The question here is the share of Zn replaced by Mg at which ZnSe (wurtzite) attains a density of 3.2 g/cm³, within 0.1 g/cm³, and it is answered by calculations with PBE+D3 in SIESTA. Runs could be performed at 0, 25, 50, 75 and 100 % and at no other settings.

Starting at 0 %, the value obtained is 5.1 g/cm³.

With the first run placed at the extreme end of the range and its result too high, the search could only move in one direction. 25 % was therefore tried next, giving 4.6 g/cm³.

By a linear estimate from the last two runs, the target lies at about 95 %. At 100 %, the nearest setting available, the value is 3.2 g/cm³.

The result falls within the tolerance, which concluded the search.

Listed below, in order of execution, are all the runs discussed so far.

| share replaced (%) | density (g/cm³) |
|---|---|
| 0 | 5.1 |
| 25 | 4.6 |
| 100 | 3.2 |